## Locating the strain along [001] under uniaxial stress at which BaCaTi2O6 (P4/mmm) attains a given density

For BaCaTi2O6 (P4/mmm), the question is which strain along [001] under uniaxial stress brings the density to 5.042 g/cm³, within 0.005 g/cm³. This is answered by calculations with r2SCAN+SOC in the unnamed plane-wave code. Runs are limited to -2, -1, 0, +1 and +2 %, and no intermediate settings are available.

We begin at +2 %, which gives 5.018 g/cm³. So far the value is too low. It is known that stretching a crystal usually lowers its density. The search therefore moves to 0 %, which gives 5.071 g/cm³. A linear estimate from the last two results places the target near +1.1 %. We therefore run at +1 %, the closest available setting, and obtain 5.044 g/cm³. This lies within the tolerance, and the search is complete after three runs in total.

All runs mentioned in this section appear in the table that follows, arranged in the order of their execution.

| strain (%) | density (g/cm³) |
|---|---|
| 2 | 5.018 |
| 0 | 5.071 |
| 1 | 5.044 |